We searched among 14 crystals of space group F-43m for one with a volume per atom of 14.49 Å³, within 0.50 Å³, calculating the volume per atom with PBEsol in VASP for one candidate at a time. The mean atomic mass of each candidate is already known and is listed in the following table.

| candidate | mean atomic mass (u) |
|---|---|
| KGaIn2 | 85 |
| CaTiSnPbO6 | 51 |
| HfSi5N8 | 31 |
| CaLaCd4 | 105 |
| SrCaZrTiO6 | 36 |
| SrMgZrVO6 | 35 |
| GdScFe4 | 71 |
| ZnNiAuRh | 106 |
| Li2AlPt | 59 |
| AgAu2Sn | 155 |
| LiZrAlPd | 58 |
| Li2TlAu | 104 |
| SrCaHfGeO6 | 47 |
| Ni2CuAg | 72 |

Since earlier results for crystals of space group F-43m show that a larger volume per atom is mostly found where the mean atomic mass is higher, the search was directed accordingly.

The search started with CaTiSnPbO6, whose volume per atom comes out as 12.50 Å³. The value falls short of the target, and we therefore selected GdScFe4, whose mean atomic mass of 71 u is higher. Its calculation gives 14.21 Å³. Its value matches the target of 14.49 Å³ within the tolerance, so this is the crystal that was sought.